## Finding the pressure at which TaBi2SbO10 (P4mm) reaches a target density

Question: at which pressure does the density of TaBi2SbO10 (P4mm) reach 5.31 g/cm³, within 0.02 g/cm³? Calculations with PET-OMat-S in UPET 0.3.1 answer it. Runs are possible only at 0, 1.5, 3 and 4.5 GPa.

The first run, at 0 GPa, gives 4.86 g/cm³. The value so far is too low. Since pressure raises the density, the next run uses 3 GPa. It gives 5.17 g/cm³. By a straight line through the two latest runs, the target falls at about 4.4 GPa. The closest setting, 4.5 GPa, yields 5.32 g/cm³. That is within the tolerance. The search ends after three runs.

Here are the runs, listed in the order in which they were carried out.

```
pressure (GPa),density (g/cm³)
0,4.86
3,5.17
4.5,5.32
```